The objective was a volume per atom of 30.433 Å³ (tolerance 0.090 Å³) for AlAuI4 (R-3m), adjusted through the pressure. Runs were done in the unnamed plane-wave code with PBE+D3(BJ). Only the settings 0, 0.5, 1 and 2 GPa were available for runs.

Run one was done at 0 GPa and gave 31.018 Å³. Because pressure lowers the volume per atom, and because the value so far was too high, the search continued with 0.5 GPa. This run gave 30.439 Å³. This satisfied the target value, 30.433 Å³, within the tolerance. The search was stopped after two runs.